MgZnSe2 (P-4m2): finding the biaxial strain in the (001) plane that gives a target minimum direct gap

To find the biaxial strain in the (001) plane at which MgZnSe2 (P-4m2) has a minimum direct gap of 3.162 eV, within 0.008 eV, a series of mBJ calculations was run in VASP. The crystal structures used here had been relaxed beforehand with r2SCAN. Only the settings 0, +0.75, +1.5 and +2.25 % were available for the runs.

A first calculation at +2.25 % returns 3.082 eV.
The opening run sat at one end of the available settings, and the value it produced was too low. The remaining candidates all lie on one side, so +1.5 % comes next. Its result is 3.157 eV.
That value is close enough to the target of 3.162 eV, and no further runs are needed.